Which strain along [11-20] under uniaxial stress gives K2SnAs2S6 (P-3) the minimum direct gap we want?

The task is to find the strain along [11-20] under uniaxial stress at which K2SnAs2S6 (P-3) has a minimum direct gap of 2.26 eV, within 0.01 eV. I use HSE03 in VASP for the calculations. All calculations start from structures relaxed with another method, PBEsol. You can choose among -1.5, -0.75, 0, +0.75 and +1.5 %, since these are the settings at which runs can be done.

The first calculation is at -1.5 %. It gives 2.34 eV.

My first run already used a setting at one end of the range, and its value came out too high. That leaves only settings on one side, so I try 0 % next. It gives 2.30 eV.

By a straight line through the two most recent points, the target lies at about +1.50 %. At +1.5 %, the closest setting I can use, I get 2.25 eV.

This is within the tolerance of the target, so I stop here after three runs.